Target band gap among crystals that contain zinc

Target: a band gap of 0.25 eV within 0.04 eV, among 9 crystals that contain zinc. Each candidate is calculated in turn with PBEsol in CP2K 2026.2. All calculations use structures relaxed earlier with r2SCAN. The mean atomic mass of each candidate is already known:

| candidate | mean atomic mass (u) |
|---|---|
| ZnIn2SnN4 (Pm) | 58.7 |
| ZnHgS2 (P3m1) | 82.5 |
| ZnCu2 (I4/mmm) | 64.2 |
| ZnAl2SnN4 (Pm) | 36.8 |
| LaMg2Zn2 (I4/mmm) | 63.7 |
| CaZnC2O6 (R-3) | 22.5 |
| Sc2ZnSnN4 (Pm) | 41.3 |
| ZnGa2SnN4 (Pm) | 47.4 |
| ZnCu2GeSe4 (I-42m) | 72.6 |

In earlier results for crystals that contain zinc, the band gap is mostly smaller where the mean atomic mass is higher. Candidates are chosen accordingly.

For ZnCu2GeSe4, the first candidate, the band gap is 0.00 eV. This is too low, so a crystal with a lower mean atomic mass comes next: ZnCu2, with 64.2 u. It gives 0.00 eV. The result is too low, so ZnIn2SnN4 follows, with a lower mean atomic mass of 58.7 u. It yields 0.00 eV. Too low, hence a lower mean atomic mass. ZnGa2SnN4, at 47.4 u, gives 0.28 eV. The value falls inside the tolerance, so the search stops with this crystal.